Which of 10 crystals that contain palladium has a Young's modulus of 108.42 GPa, within 4.00 GPa? The Young's modulus is calculated for one candidate at a time with SevenNet-l3i5 in SevenNet.

The following values of formation energy come from earlier calculations on the candidates.

```
candidate          formation energy (eV/atom)
NiPd3Ir2Si3 (Pm)                       -0.624
Co5Pd (P-6m2)                           0.015
HfPdSi2 (Pmma)                         -0.516
NiPd2PtSi4 (Pm)                        -0.549
Ni9PdPt2 (P4/mmm)                      -0.054
Pd3Rh5W (Imm2)                         -0.073
NiPdPt2 (Pmmm)                          0.000
Co4Pd (Cmcm)                            0.011
Co3Ni2Pd (P-3m1)                        0.009
HfPd4Ge (P-6m2)                        -0.621
```

Earlier results for crystals that contain palladium show that those with a higher formation energy mostly have a higher Young's modulus. This guides the choice of the next candidate.

1. Starting with Co3Ni2Pd, the calculated Young's modulus is 213.59 GPa.
2. The result lies above the target, which points to a lower formation energy. The next candidate is NiPd2PtSi4, with -0.549 eV/atom, and it gives 101.51 GPa.
3. Joining the last two results by a straight line gives a formation energy of roughly -0.515 eV/atom for the target. The nearest candidate left is HfPdSi2 (-0.516 eV/atom), and it gives 108.14 GPa.

With this the search is complete. This crystal meets the target of 108.42 GPa within the tolerance.